The task is to find, among 10 crystals that contain mercury, one with a formation energy of −0.403 eV/atom, within 0.030 eV/atom. Candidates are calculated one after another with r2SCAN in the unnamed plane-wave code.

Earlier calculations provide the mean nearest-neighbour distance of all candidates, listed here.

| candidate | mean nearest-neighbour distance (Å) |
|---|---|
| HgZnTe2 (R3m) | 2.700 |
| ZnHgS2 (P6_3mc) | 2.388 |
| Mg2ZnHgTeS3 (Cm) | 2.439 |
| MgHg4Te5 (I-4m2) | 2.831 |
| Zn3HgTe2Se2 (P3m1) | 2.554 |
| Zn2HgSe3 (I2_12_12_1) | 2.529 |
| HgSO4 (Pmn2_1) | 1.610 |
| Hg6Se5S (P3m1) | 2.649 |
| HgPb2F6 (I4/mmm) | 2.325 |
| GaInHgTe4 (I-4) | 2.698 |

We can use a trend from earlier results for crystals that contain mercury: those with a larger mean nearest-neighbour distance mostly show a higher formation energy.

ZnHgS2 is the first candidate. Its result is −0.573 eV/atom. The result lies below the target, so we pick Zn2HgSe3, whose mean nearest-neighbour distance of 2.529 Å is larger. Its result is −0.493 eV/atom. We next take GaInHgTe4, whose mean nearest-neighbour distance of 2.698 Å is closest to the linear estimate of 2.688 Å from the last two results. It gives −0.387 eV/atom. With this result inside the tolerance, the search stops here, after three runs.